## Searching crystals that contain titanium for a chosen density

Target: a density of 12.61 g/cm³, within 0.40 g/cm³. The candidates are 14 crystals that contain titanium. We run PBEsol calculations in VASP, one crystal after another. Known values of mean atomic mass for the candidates:

| candidate | structure | mean atomic mass (u) |
|---|---|---|
| Hf3TiN4 | Pm-3m | 79.9 |
| TiAlCoAg | P4mm | 60.4 |
| TiAl2Pt3 | P-3m1 | 114.5 |
| Mg4TiN4 | P-43m | 22.3 |
| Ti3Ru7W3 | R3m | 107.9 |
| Ti2NbVO8 | Cmm2 | 30.6 |
| HfTiNb2N4 | P2/m | 58.5 |
| Ti2GeO6 | C222 | 29.4 |
| ZrTiO4 | I-4m2 | 33.8 |
| TiTa2NbC4 | P2/m | 68.8 |
| KTiSe2 | R3m | 61.2 |
| Zr2TiNbSi2C2 | Pmm2 | 50.4 |
| TiNiPt | Imm2 | 100.5 |
| TiSn2BiO6 | Fm-3m | 59.0 |

In earlier results for crystals that contain titanium, candidates whose mean atomic mass is higher mostly have a density that is higher. We rely on this when choosing.

For TiTa2NbC4, the first candidate, we get 10.65 g/cm³.

The result is below the target. The next candidate should have a higher mean atomic mass. We take Hf3TiN4, whose mean atomic mass is 79.9 u, and get 12.17 g/cm³.

This is too low. So we pick a crystal with a higher mean atomic mass: TiNiPt, at 100.5 u. It gives 12.39 g/cm³.

The result is close enough to the target. So this crystal is the one we wanted.